The task is to find the pressure at which ZnTe (zinc blende) has a density of 6.110 g/cm³, to within 0.020 g/cm³. The calculations use bond-order in LAMMPS. Only the following settings are available for runs: 0, 1, 2, 3 and 4 GPa.

The run at 0 GPa comes first and gives 5.850 g/cm³. Because pressure raises the density, a result that is too low points toward 1 GPa. Running at 1 GPa, we obtain 5.946 g/cm³.

The linear estimate from the last two runs is about 2.7 GPa. The nearest setting we can use is 3 GPa, and it yields 6.117 g/cm³. The value falls within the tolerance, so no further runs are needed. In all, the search took three runs.